This search looks for a crystal with a minimum direct gap of 3.1 eV, within 0.1 eV, among 13 crystals that contain zinc. Each candidate in turn gets a PBE+D3(BJ) calculation in Quantum ESPRESSO.

We already know the mean atomic mass of each candidate. The values follow.

| candidate | mean atomic mass (u) |
|---|---|
| ZnSiO3 (C2/m) | 28 |
| ZnCdSn2O4 (P4mm) | 60 |
| Mg3ZnO4 (Pm-3m) | 25 |
| ZnHg2Te3 (C2) | 142 |
| ZnSnS3 (R-3) | 56 |
| Zn6SeS5 (P3m1) | 53 |
| MgZnH4O4 (C2/m) | 16 |
| ZnGa2S4 (I-4) | 48 |
| CdZnS2 (R3m) | 60 |
| ZnGeN2 (R-3m) | 42 |
| MgZn2O3 (P-3m1) | 34 |
| MgZnTe2 (P3m1) | 86 |
| ZnO (rock salt) | 41 |

The search draws on earlier results for crystals that contain zinc, which show that a higher mean atomic mass mostly comes with a smaller minimum direct gap. The search begins with ZnCdSn2O4. Its minimum direct gap comes out at 1.3 eV. Too low, so we turn to MgZnH4O4, whose mean atomic mass of 16 u is lower. It gives 3.4 eV. A linear estimate from the last two results points to a mean atomic mass near 22 u. The closest remaining candidate is Mg3ZnO4, at 25 u, and it yields 3.5 eV. For Mg3ZnO4, the rule of thumb fails: the result moves away from the target. The mean atomic mass is therefore only a rough guide, and we keep searching. To bring the result down toward the target, we choose a higher mean atomic mass: ZnO with 41 u, giving 2.2 eV. We next calculate ZnSiO3, whose mean atomic mass of 28 u lies nearest to the estimate of about 30 u from a straight line through the last two results. It gives 3.1 eV. This crystal is the one the search looks for, so the search ends here.